# Finding the pressure that gives Tl3AsSe3 (R3m) a target density

We look for the pressure at which Tl3AsSe3 (R3m) has a density of 7.896 g/cm³, within 0.040 g/cm³, using r2SCAN calculations in VASP. Calculations are available only at the following settings: 0, 1, 2 and 3 GPa.

The first run, at 1 GPa, gives 7.617 g/cm³. The value so far is too low. Since pressure raises the density, the next run moves to 2 GPa, which gives 7.882 g/cm³. With this value inside the tolerance, no further runs are needed.